We are looking for a Debye temperature of 229.22 K, within 7.00 K, among 8 crystals of space group Pm-3m. The Debye temperature is calculated for one crystal at a time, with PET-OMAD-S in UPET.

We start from the mean nearest-neighbour distance of the candidates, which earlier calculations provide:

| candidate | mean nearest-neighbour distance (Å) |
|---|---|
| Ca4Se3O | 2.84 |
| La4TeS3 | 3.00 |
| Sc3AlO | 2.35 |
| Sc3AlPb | 2.74 |
| MgPb3Se4 | 2.99 |
| Ba4Te3Se | 3.43 |
| CaPb3Se4 | 3.03 |
| Sc4BiSb3 | 2.92 |

Earlier results for crystals of space group Pm-3m show that those with a larger mean nearest-neighbour distance mostly have a lower Debye temperature. We use this to guide the choice.

Starting with CaPb3Se4, we get 197.65 K. This is too low, so a crystal with a smaller mean nearest-neighbour distance is chosen next: Sc4BiSb3, with a mean nearest-neighbour distance of 2.92 Å. It gives 271.65 K. The last two results define a straight line that meets the target at a mean nearest-neighbour distance of around 2.98 Å. The nearest remaining crystal is MgPb3Se4 (2.99 Å), which gives 205.43 K. At this point the exercise has a clear outcome. Following the rule, the wanted crystal should have a mean nearest-neighbour distance from 2.92 Å to 2.99 Å, but no untried candidate lies in that interval. Of the crystals we did compute, MgPb3Se4 came nearest, with 205.43 K. In all, the search took three runs.